The question now is at which share of Zn replaced by Mg the lattice parameter c of Zn5Cd3Se3S5 (Cm) reaches 7.138 Å, to within 0.010 Å. I answer it with PET-MAD-S 1.6 calculations in UPET. I can only run the calculation at 0, 20, 60, 80 and 100 %, so I will restrict the search to these settings.

My first calculation is at 60 %. It gives 7.099 Å. The result lies below the target, and a second run is needed to find the direction. At 0 % it comes out at 6.972 Å.

A linear estimate based on the last two runs points to about 78 %. At 80 %, the nearest available setting, the result is 7.138 Å. That meets the target 7.138 Å within the tolerance, and I stop.